# Tuning the strain normal to the plane of Dy (hcp) by biaxial strain in the (0001) plane

The strain normal to the plane of Dy (hcp) should come to -0.379 %, within 0.030 %. I search over the biaxial strain in the (0001) plane, with LDA in VASP 6.6.1. My choice is limited to -1, -0.5, +0.5 and +1 %.

Starting point -1 %. Result: 0.307 %.

The value so far is too high. Since a crystal that is stretched in a plane usually gets thinner across it, I moved to +0.5 %, which gave -0.155 %.

A straight line through the last two runs reaches the target at about +1.23 %. The nearest setting available is +1 %, which gives -0.380 %.

That meets the target of -0.379 %, and I end the search.